The uniaxial stress of Si2GeO6 (C222) depends on the strain along [100] under uniaxial stress. The aim is a value of 2.012 GPa, within 0.200 GPa. The runs use rigid-ion Morse in LAMMPS 22 Jul 2025. Calculations are available only at -1.6, -0.8, +0.8 and +1.6 %.

Run 1 is at -1.6 % and gives -1.903 GPa.

A result that is too low calls for a change of setting. The change is chosen because more stretching needs more tensile stress. +0.8 % is taken next. It yields 0.953 GPa.

A linear estimate gives about +1.69 %. The run is made at +1.6 %, as close as the settings allow. The result is 1.906 GPa.

With 1.906 GPa, the run at +1.6 % is within the tolerance. The search ends here.

The following table repeats the runs from the text. Their order matches the order in which they were made.

| strain (%) | uniaxial stress (GPa) |
|---|---|
| -1.6 | -1.903 |
| 0.8 | 0.953 |
| 1.6 | 1.906 |